### Biaxial strain in the (010) plane required for a target volume per atom of CaZn2Cu3 (Cmmm)

Calculations with PBE in Quantum ESPRESSO determine the biaxial strain in the (010) plane at which the volume per atom of CaZn2Cu3 (Cmmm) comes to 15.981 Å³, within 0.020 Å³. Calculations are available only at -3, -2, -1 and 0 %.

A first run at 0 % yields 16.110 Å³.

Because stretching a crystal usually gives it more volume, a value that is too high calls for a move to -1 %. That setting gives 15.980 Å³. The result is within the tolerance, so the search stops here, after two runs.